Target: a minimum direct gap of 1.22 eV, within 0.05 eV. Candidates: 15 crystals of space group I-4m2 that contain phosphorus. Each is calculated in turn with HSE06 in VASP. Before these calculations, all structures had been relaxed with r2SCAN. Candidates and their known mean atomic mass:

| candidate | mean atomic mass (u) |
|---|---|
| In3SbP2 | 88.0 |
| In3AsP2 | 80.2 |
| Ga3As2P | 65.0 |
| Al3Ga2P5 | 37.5 |
| Ga2InAsP2 | 65.2 |
| AlIn2As2P | 72.9 |
| Ga2CuPS2 | 49.7 |
| Al2BP3 | 26.3 |
| Al2BAsP2 | 33.6 |
| AlIn4P5 | 64.1 |
| AlGa4P5 | 46.1 |
| Al2GaAsP2 | 43.4 |
| AlIn2AsP2 | 65.6 |
| B7P2N5 | 14.8 |
| Ga2BAsP2 | 47.9 |

For crystals of space group I-4m2 that contain phosphorus, earlier results indicate that the minimum direct gap is mostly smaller where the mean atomic mass is higher. The search uses this to decide which candidate to try. B7P2N5 is calculated first. It gives 2.01 eV. Too high, so the search moves to a higher mean atomic mass. Ga2BAsP2 has 47.9 u and gives 1.22 eV. This crystal meets the target. Done.